Matching a wanted band gap within crystals of space group Immm that contain fluorine

There are 12 candidates, all crystals of space group Immm that contain fluorine. The goal is a band gap of 3.070 eV, with a tolerance of 0.200 eV. Calculations use PBEsol in Quantum ESPRESSO, one crystal at a time.

The table lists the formation energy for each candidate. The values come from earlier calculations.

```
candidate,formation energy (eV/atom)
CaZnCd2F8,-2.6046
Cs3HF2,-1.8655
Na2LiF3,-2.7434
AlFeF5,-2.8008
Ca2BeF6,-3.3881
MgZnCd2F8,-2.5075
Cd2HgF6,-1.9095
NaLi2F3,-2.8302
Ca2MgF6,-3.7541
Ca2ZnF6,-3.3464
Sr2CaF6,-3.9560
ZnCd2F6,-2.1554
```

For crystals of space group Immm that contain fluorine, formation energy and band gap tend to move in opposite directions. Earlier results show a higher formation energy mostly paired with a smaller band gap. This steers the choice.

The opening candidate, CaZnCd2F8, yields 3.365 eV. The value lies above the target. A candidate with a higher formation energy is needed. MgZnCd2F8, at -2.5075 eV/atom, gives 3.354 eV. That is too high. The next candidate has a higher formation energy: ZnCd2F6, at -2.1554 eV/atom. It gives 2.946 eV. This is the crystal sought. The search ends.